### Tuning the ionisation energy of WSe2 (P6_3/mmc) by number of layers

The number of layers at which WSe2 (P6_3/mmc) has an ionisation energy of 5.291 eV (tolerance 0.010 eV) is determined from a series of LDA calculations with GPAW. The crystal structures were relaxed beforehand with rev-vdW-DF2. Calculations are available only at 1, 2, 3 and 5 layers.

Starting at 3 layers, the value obtained is 5.191 eV. The value falls short of the target. One run does not show which way to go, so the next is at 5 layers, giving 5.142 eV. The change went against the target, so the next setting, 2 layers, lies on the other side. It gives 5.286 eV. This satisfies the tolerance for the target value 5.291 eV, and the search ends after three runs.